The aim was to find the share of Al replaced by Cu that brings the longitudinal speed of sound of Al (fcc) to 6.7 km/s, within 0.1 km/s. I calculated it with PBEsol in the unnamed code. My runs can be set up at 0, 25, 75 and 100 % and nowhere else.

At 100 %, the first run gives 5.2 km/s. My first run used a setting at one end of the range, and its value came out too low. That leaves only the settings on one side, so I ran 25 % next. It gives 6.1 km/s.

Not yet far enough, though in the right direction. At 0 % the result is 6.6 km/s. I accepted this value, since it lies within the tolerance, and made no further runs.